The aim is to find, among 14 crystals that contain copper, a crystal with a degree of spin polarisation near the Fermi level of 99.67 %, to within 3.00 %. Each candidate is calculated in turn with SCAN in VASP. Structures had been relaxed with PBEsol prior to these runs.

Each candidate's mean atomic mass is known in advance. The table gives it.

```
candidate   structure  mean atomic mass (u)
KVCu3S4         P-43m                 45.44
CoCu2Pt          P4mm                 95.28
GdCu        CsCl type                110.40
CoCu          WC type                 61.24
Mn3CuO4          R-3m                 36.54
AlCoCu2          P4mm                 53.25
LaNi4Cu         P-6m2                 72.87
GaInCuO4          R3m                 44.58
FeCu          WC type                 59.70
Sr2CuSbO6       Fm-3m                 45.65
Al2Co2CuPt      P-4m2                 71.74
GaCoCu2       Heusler                 63.94
Co2CuRu          Imm2                 70.62
Co2Cu          I4/mcm                 60.47
```

I rely on a trend from earlier results for crystals that contain copper: those whose mean atomic mass is higher mostly have a degree of spin polarisation near the Fermi level that is lower.

My first run is for Sr2CuSbO6. The degree of spin polarisation near the Fermi level is 59.67 %. Since the value falls short, I move to a lower mean atomic mass and choose Mn3CuO4 (36.54 u). The result is 99.80 %. This crystal meets the target, which ends the search after two runs.